For TiRu2W (P4/mmm), we need the biaxial strain in the (001) plane at which its mean nearest-neighbour distance comes to 2.6439 Å within 0.0006 Å. We find it with PBE runs in Quantum ESPRESSO 7.5. The available settings are -4.5, -3, -1.5 and 0 %, and runs are limited to these.

A first run at -4.5 % returns 2.6395 Å. The value so far is too low. Since stretching a crystal usually moves its atoms apart, the next run uses -3 %, which gives 2.6404 Å. Going further in the same direction, 0 % returns 2.6514 Å. From a straight line through the two latest results, the target should lie near -2.0 %. The closest setting, -1.5 %, gives 2.6436 Å. Since this falls within the tolerance, no further run is needed.